The task: find one of 16 crystals of space group P3m1 whose minimum direct gap is 5.46 eV, within 0.20 eV. We calculate candidates one by one with MS2 in VASP 6.6.1. We take the structures as relaxed with PBEsol. The mean atomic mass needs no new calculation. The table shows it for each candidate.

\begin{tabular}{lr}
\hline
candidate & mean atomic mass (u) \\
\hline
Si3Ge4Sn & 61.7 \\
GaBP2 & 35.6 \\
AlGaIn2N4 & 47.8 \\
ScInN2 & 46.9 \\
AlBN2 & 16.5 \\
AlIn2SbAs2 & 88.0 \\
AlGaInP3 & 50.7 \\
HfSi7C8 & 29.4 \\
Al2AsP & 40.0 \\
LiAlO2 & 16.5 \\
AlGa4InN6 & 42.1 \\
AlInSbAs & 84.6 \\
Al2SbP & 51.7 \\
AlBP2 & 24.9 \\
InAlSb2 & 96.3 \\
LaYO3 & 55.2 \\
\hline
\end{tabular}

The choice follows a trend from earlier results for crystals of space group P3m1: a higher mean atomic mass mostly comes with a smaller minimum direct gap.

The first candidate is AlBP2. Its minimum direct gap comes out as 1.83 eV. The result lies below the target. The next candidate needs a lower mean atomic mass. We take AlBN2 (16.5 u) and get 5.38 eV. This crystal fits the target of 5.46 eV. We end the search here.